An effective hole mass of 1.1 mₑ, within 0.1 mₑ, is sought among 10 crystals of space group I-42m. The effective hole mass of each candidate is obtained separately from an r2SCAN calculation in the unnamed code. The table below lists the band gap for each candidate, taken from earlier calculations.

| candidate | band gap (eV) |
|---|---|
| ZnAl2SiAs4 | 1.637 |
| MgCu2GeTe4 | 0.362 |
| Zn2AlAgS4 | 2.423 |
| Zn2AlAgSe4 | 1.661 |
| Mg2AlAuTe4 | 1.665 |
| Mg2AlCuTe4 | 1.940 |
| Mg2AlAgTe4 | 2.307 |
| SrTiAl2O6 | 1.733 |
| Zn2AlAgTe4 | 1.583 |
| LaLuAl2O6 | 4.374 |

The choice is guided by earlier results for crystals of space group I-42m, in which the band gap and the effective hole mass mostly rise together.

The search opens with Mg2AlCuTe4, for which the result is 0.6 mₑ. To bring the result up, a crystal with a larger band gap is needed, and LaLuAl2O6, with a band gap of 4.374 eV, gives 1.1 mₑ. This meets the target of 1.1 mₑ within the tolerance, so this crystal is the match, after two runs.